Ba2ZrSnO6 (P4/mmm): finding the biaxial strain in the (110) plane that gives a chosen density

The aim here is to find the biaxial strain in the (110) plane that gives Ba2ZrSnO6 (P4/mmm) a density of 6.46 g/cm³, within 0.02 g/cm³. I ran the calculations with PBEsol in CP2K 2026.2. The settings are limited to 0, +1.2, +2.4 and +3.6 %, so any run has to use one of them.

I started at +3.6 %, which gave 6.20 g/cm³. The current value is too low. Stretching a crystal usually lowers its density, so I chose +2.4 % as the next setting. It gave 6.31 g/cm³. Following a straight line through the last two runs leads to about +0.8 %. The nearest available setting, +1.2 %, gave 6.42 g/cm³. Since the last step helped but fell short, I moved on to 0 %, which gave 6.53 g/cm³. This search ended without a match. 0 % and +1.2 % are next to each other among the available settings, and their results enclose 6.46 g/cm³, yet both fall outside the tolerance. I record +1.2 % as the closest, with 6.42 g/cm³. Interpolating linearly between them puts the target at about +0.8 %.